### Target minimum direct gap of AlGa2InP4 (Pm) and the corresponding biaxial strain in the (010) plane

This memo sets out a search for the biaxial strain in the (010) plane giving AlGa2InP4 (Pm) a minimum direct gap of 1.101 eV within 0.009 eV, using PBEsol calculations in SIESTA. The settings that can be calculated are 0, +0.5, +1 and +1.5 %. Values in between cannot be run.

The first run, at 0 %, gives 1.151 eV. Because the first setting was at the edge of the range and its value was too high, the remaining settings all lie in one direction. +1 % follows and returns 1.041 eV. On a linear estimate the target lies at roughly +0.45 %, so the next run was at +0.5 %. It gives 1.099 eV. That is close enough to the target, and the search stops at this point.